## Crystals of space group P4/mmm: screening for a target volume per atom

Of 8 crystals of space group P4/mmm, the one whose volume per atom equals 17.7 Å³ to within 0.7 Å³ is to be identified. Calculations are done singly, with PBE using the unnamed plane-wave code. The candidates and their known values of the mean atomic mass are listed below.

| candidate | mean atomic mass (u) |
|---|---|
| NiGe3 | 69 |
| NaCdF4 | 35 |
| B2AsH2 | 20 |
| W3MoGe8 | 102 |
| NaSc3 | 39 |
| MgTiF4 | 25 |
| Zr2BiN2 | 84 |
| Ta3PbO | 153 |

For crystals of space group P4/mmm, previous results indicate that the volume per atom is mostly larger when the mean atomic mass is higher. This is used to order the candidates.

The first calculation, for B2AsH2, yielded 10.2 Å³. As the value is too low, the search moved to a higher mean atomic mass, choosing NiGe3 (69 u). The calculation gave 17.2 Å³. The result matches the target of 17.7 Å³, so this is the crystal that was looked for. The search took two runs.